Finding a crystal with a set effective hole mass among crystals of space group Pmm2

This section searches 13 crystals of space group Pmm2 for an effective hole mass of 0.57 mₑ, within 0.05 mₑ. Each candidate is calculated in turn with PBEsol in CP2K 2026.2. For each candidate, the minimum direct gap is already known from previous calculations. The table collects these values.

| candidate | minimum direct gap (eV) |
|---|---|
| Al5GaAs6 | 1.384 |
| Al4SbAsP2 | 0.587 |
| Ga3AlAs4 | 0.542 |
| Sc2AlIn3N6 | 1.093 |
| Zr2PdPtSiGe | 1.018 |
| ZrHf2SnO8 | 2.368 |
| Ba2SrZr3O9 | 3.429 |
| HfSnPb2O6 | 2.167 |
| B4SbAsP2 | 0.732 |
| BaHf2PbO6 | 3.712 |
| Ca2ZrTiO6 | 2.983 |
| Zr3TiO8 | 2.830 |
| Hf2PdPtSiGe | 0.974 |

For crystals of space group Pmm2, earlier results link minimum direct gap and effective hole mass. A higher value of one mostly comes with a higher value of the other. The choice of candidates follows this.

ZrHf2SnO8 is calculated first. It gives 1.32 mₑ. The result is too high. So the search turns to a smaller minimum direct gap. The choice is B4SbAsP2, at 0.732 eV. Its result is 0.27 mₑ. A straight line through the last two results puts the target at a minimum direct gap of about 1.199 eV. Among the remaining candidates, Sc2AlIn3N6 comes nearest, at 1.093 eV. It gives 0.47 mₑ. A linear estimate from the last two results gives a minimum direct gap of about 1.273 eV. The closest remaining candidate is Al5GaAs6, with 1.384 eV. Its result is 0.19 mₑ. The value for Al5GaAs6 moved away from the target. This shows that the minimum direct gap is only part of the picture. The search proceeds. We are below the target. We therefore move to a larger minimum direct gap. The candidate HfSnPb2O6 has 2.167 eV and gives 0.58 mₑ. The target of 0.57 mₑ is reached within the tolerance. This crystal is the answer, found after five runs.